Among 8 crystals that contain potassium, one with a band gap of 1.117 eV (tolerance 0.060 eV) is sought. Each candidate is calculated in turn at the LDA level in PySCF 2.15.1. Geometry relaxation had been carried out with PBEsol and was not repeated here. For all candidates the mean atomic mass is available in advance:

| candidate | structure | mean atomic mass (u) |
|---|---|---|
| KLiSe | P4/nmm | 42 |
| KZr2BiO6 | P4/mmm | 53 |
| K3IO | Pm-3m | 52 |
| KF | rock salt | 29 |
| K2PdBrCl3 | Amm2 | 53 |
| K2TaNbO6 | Fm-3m | 45 |
| K2PdBr3Cl | Amm2 | 66 |
| K3AuO | Pm-3m | 66 |

Earlier results show that band gaps of crystals that contain potassium mostly fall as their mean atomic masses rise. The choice of candidates follows this.

1. The first candidate is KZr2BiO6. Its band gap comes out as 1.871 eV.
2. The result exceeds the target. The next candidate has a higher mean atomic mass: K2PdBr3Cl (66 u), which gives 1.095 eV.

This meets the target of 1.117 eV, so the search ends with this crystal after two runs.